Which of 13 crystals that contain yttrium has a mean nearest-neighbour distance of 3.1983 Å, to within 0.0500 Å? Each candidate is calculated in turn with r2SCAN in VASP. Each candidate's mean atomic mass is available beforehand and is given in the table.

| candidate | mean atomic mass (u) |
|---|---|
| YBi (rock salt) | 148.94 |
| La2YAlO6 (P3m1) | 48.97 |
| YNbO4 (I-4m2) | 40.97 |
| YZr (WC type) | 90.06 |
| LuYN2 (P-3m1) | 72.97 |
| Y2Mg3Zn5 (Amm2) | 57.76 |
| Y2HfO5 (Cmcm) | 54.54 |
| KYTi2O6 (P4/mmm) | 31.97 |
| YAl3O6 (R3) | 26.58 |
| YCd2PC (P4mm) | 71.34 |
| YTaO4 (P2_1/c) | 55.64 |
| YRu2 (P6_3/mmc) | 97.02 |
| Lu2YScO6 (R3) | 57.98 |

For crystals that contain yttrium, previous results suggest that the mean nearest-neighbour distance is mostly larger when the mean atomic mass is higher, and the candidates are chosen with this in mind. The first candidate is Y2Mg3Zn5, with a mean nearest-neighbour distance of 2.6687 Å. Too low, so YRu2 is chosen next for its higher mean atomic mass of 97.02 u. Its result is 2.7587 Å. The value is below the target. The next candidate has a higher mean atomic mass: YBi, at 148.94 u, which gives 3.1648 Å. This is the crystal being sought, so the search ends here.